The target is a shear modulus of 49 GPa, with a tolerance of 5 GPa. We compute candidates from 14 crystals that contain aluminium one after the other, using PBEsol in VASP 6.6.1. Earlier calculations give the mean nearest-neighbour distance for every candidate, as the following table shows.

```
candidate,mean nearest-neighbour distance (Å)
SrHfAl2O6 (P4/mmm),1.97
Al5NiAg2 (Pmm2),2.58
Sc2AlInN4 (I4/mmm),2.14
Al2Ga2InP5 (R3m),2.37
La3AlP (Pm-3m),2.98
AlS (Pnnm),2.30
Sc2AlInN4 (R3m),2.19
Al3As2P (I-4m2),2.42
Al2CS (I-42d),2.06
Al2GaSb3 (Imm2),2.66
Al3CuAs2Te2 (P-4m2),2.50
Al4As3P (I-42m),2.41
CsAlO2 (Fd-3m),2.16
AlIn2Si3C3N3 (P31m),1.88
```

Among crystals that contain aluminium, a larger mean nearest-neighbour distance has mostly gone together with a lower shear modulus in earlier results, and the search makes use of this.

We start with Al5NiAg2. The calculation gives 23 GPa. The result lies below the target. We move to a smaller mean nearest-neighbour distance and choose Al3As2P (2.42 Å), which yields 41 GPa. A linear estimate from the last two results places the target near a mean nearest-neighbour distance of 2.35 Å. We take Al2Ga2InP5, the closest remaining candidate at 2.37 Å, and obtain 45 GPa. This crystal is the one the search looks for, and the search ends after three runs.